At which pressure does the lattice parameter c of KAgBr2 (P-3m1) come to 7.0955 Å, within 0.0080 Å? This is answered by PBEsol calculations carried out in GPAW 26.7.0. The settings available for runs are limited to 0, 1, 2 and 3 GPa.

The calculation at 0 GPa yields 7.2217 Å. It is known that pressure usually shortens the lattice parameters. With the current value too high, 1 GPa was therefore chosen next, and 7.1611 Å was obtained. Linear estimation from the last two runs gives about 2.1 GPa. The run is made at 2 GPa, the closest available, with the result 7.1111 Å. The direction was right, but the change was too small. At 3 GPa, further on, 7.0699 Å is obtained. The target of 7.0955 Å is bracketed by the adjacent settings 2 GPa and 3 GPa, neither of which is close enough. The best available result is therefore 7.1111 Å, from 2 GPa. A straight line between the two results reaches 7.0955 Å at approximately 2.4 GPa.